Which of 13 crystals that contain silicon reaches a band gap of 3.00 eV, within 0.20 eV? We answer by computing candidates in turn with LDA in CP2K 2026.2. Structural relaxation preceded these calculations and used PBEsol. The mean atomic mass is already known for every candidate, as listed below.

\begin{tabular}{lrr}
\hline
candidate & structure & mean atomic mass (u) \\
\hline
Al2SiGeO7 & Cm & 24 \\
ZrCoNiSi2 & I-4m2 & 53 \\
Si7Pb & R3m & 50 \\
NiSi & Pmmn & 43 \\
TiSi2GeN4O2 & P1 & 26 \\
CoNi2Si6 & Immm & 38 \\
MgSiN2 & Pna2\_1 & 20 \\
SiC3O8 & C2 & 16 \\
Si2Ge & Cm & 43 \\
TiSi3O8 & R3m & 22 \\
Si4GeC & Imm2 & 33 \\
SiGeO4 & Cmmm & 27 \\
ZrTiSi4 & Amm2 & 42 \\
\hline
\end{tabular}

The choice of candidates follows a trend in earlier results for crystals that contain silicon. There, a higher mean atomic mass mostly comes with a smaller band gap. Our first candidate, Al2SiGeO7, yields 3.58 eV. The result is too high. We therefore pick a crystal with a higher mean atomic mass: SiGeO4, at 27 u. It gives 2.96 eV. The target, 3.00 eV, is thus met by this crystal. In total the search took two runs.